At which biaxial strain in the (001) plane does the density of K2WO4 (C2/m) reach 4.30 g/cm³, within 0.01 g/cm³? Calculations with PET-OMAD-S in UPET 0.3.1 are used to answer this question. Calculations are available only at the following settings: -0.8, 0, +0.8 and +1.6 %.

A first calculation at 0 % yields 4.25 g/cm³.
It is well established that stretching a crystal usually lowers its density. As the current result was too low, the setting -0.8 % was the sensible next choice, and it returned 4.30 g/cm³.
With this result inside the tolerance, the search is complete after two runs.